Which of 11 crystals of three elements has a maximum zone-centre phonon frequency without LO shift of 158.9 cm⁻¹ within 20.0 cm⁻¹? Candidates calculated in turn with MACE-MPA-0 using MACE.

Earlier calculations give the following volume per atom for the candidates.

\begin{tabular}{lrr}
\hline
candidate & structure & volume per atom (Å³) \\
\hline
ZrW4C5 & P-6m2 & 10.77 \\
CoIrSi4 & R-3m & 14.27 \\
BiSbSe4 & Cmmm & 30.87 \\
MgGeN2 & P-6m2 & 11.60 \\
Zr2CN & P4/mmm & 12.58 \\
MgHg4S5 & R3m & 26.32 \\
VWN2 & P4/mmm & 9.32 \\
In2CuSn2 & C2/c & 24.14 \\
Ti3Al8Mo & Imm2 & 15.58 \\
Ti4NbN5 & I4/mmm & 9.85 \\
TaCo4W & F-43m & 12.36 \\
\hline
\end{tabular}

The choice of candidates relies on earlier results for crystals of three elements, in which a larger volume per atom has mostly come with a lower maximum zone-centre phonon frequency without LO shift.

Run 1, Ti3Al8Mo: maximum zone-centre phonon frequency without LO shift 351.7 cm⁻¹. Too high, so the search moves to a larger volume per atom. In2CuSn2, with 24.14 Å³, gives 145.2 cm⁻¹. This is the crystal sought. Search closed.